### Which pressure brings CO2 (rutile) to the wanted volume per atom?

Our target is a volume per atom of 11.21 Å³ for CO2 (rutile), within 0.20 Å³. We vary the pressure and calculate each setting with PBEsol+D3(BJ)-ATM in the unnamed code. We restrict the search to 0, 1, 2 and 4 GPa, since the setup allows runs at these settings only.

We start at 2 GPa and get 12.36 Å³.
The result so far is too high. Since pressure lowers the volume per atom, the search moves to 4 GPa, which gives 11.31 Å³.
That meets the tolerance, and the search for 11.21 Å³ ends here.